# Ba2LaNbO6 (C2/m): setting the volume per atom by biaxial strain in the (001) plane

This brief seeks the biaxial strain in the (001) plane that brings the volume per atom of Ba2LaNbO6 (C2/m) to 16.527 Å³ within 0.020 Å³, using PBE in SIESTA. The choice of setting is confined to -3, -2, -1 and 0 %.

The first run, at −2 %, gives 16.182 Å³.

So far the value is too low. It is known that stretching a crystal usually gives it more volume. Accordingly, −1 % is tried next and gives 16.346 Å³.

From the last two runs, a linear estimate places the target at roughly +0.1 %. The run at 0 %, the nearest setting, yields 16.515 Å³.

The result is close enough to the target, and no further runs are needed.